The density of TaNbC2 (P-6) as a function of the biaxial strain in the (0001) plane

This part of the report searches for the biaxial strain in the (0001) plane that gives TaNbC2 (P-6) a density of 10.718 g/cm³, within 0.020 g/cm³, based on calculations with PBEsol in VASP. Only the settings -2.4, -1.6, -0.8 and 0 % were available for the runs.

At −1.6 %, the first calculation gives 10.599 g/cm³. Physics gives a clear hint here: stretching a crystal usually lowers its density. With the value too low, the next setting to try was −2.4 %, and it produced 10.712 g/cm³. This meets the target of 10.718 g/cm³ within the tolerance, which brought the search to an end.